This search determines the biaxial strain in the (0001) plane that brings the minimum direct gap of HfNCl (R-3m) to 2.51 eV, within 0.01 eV. Calculations use optB88-vdW and are performed in CP2K. Runs are available only at the following settings: 0, +0.5, +1 and +1.5 %.

First run: setting +0.5 %, result 2.56 eV.

Since the value exceeds the target and a single point gives no slope, a run at +1 % follows. Result: 2.51 eV.

This value lies within the tolerance around the target of 2.51 eV, so the search stops here.